Which of 9 crystals that contain aluminium has an effective hole mass of 0.457 mₑ, within 0.060 mₑ? We calculate effective hole mass for one candidate at a time, at the vdW-DF-cx level with SIESTA. Crystal structures were relaxed beforehand with PBEsol. Earlier calculations give the band gap of each candidate, as listed below.

```
candidate     structure  band gap (eV)
GaAlSb2           I-42d            0.8
Al2AsP              R3m            1.4
Sc4AlInN6            Cm            0.8
Al2SiSnO6            R3            2.1
Al2Se3               Cc            2.0
Al2AsP           Pmn2_1            1.6
AlGa2In3P6         P31m            1.1
Al4GeO8            C2/m            3.8
Y4AlGaIn4N10       P2/m            1.4
```

Within crystals that contain aluminium, previous results link a larger band gap mostly to a larger effective hole mass. The next candidate is chosen with this in mind.

For AlGa2In3P6, the first candidate, the calculated effective hole mass is 0.243 mₑ. Next is Al2AsP (R3m), whose band gap of 1.4 eV is larger. Its result is 0.284 mₑ. Since the value is too low, Al2AsP (Pmn2_1) is tried next, having a larger band gap of 1.6 eV. It yields 0.389 mₑ. A larger band gap is needed, and Al2Se3 (2.0 eV) is calculated next, returning 1.079 mₑ. Combining the completed calculations with the search criterion places the band gap of the sought crystal between 1.6 eV and 2.0 eV. None of the untested candidates lies within this window. Among the crystals computed so far, Al2AsP (Pmn2_1) came closest, with 0.389 mₑ.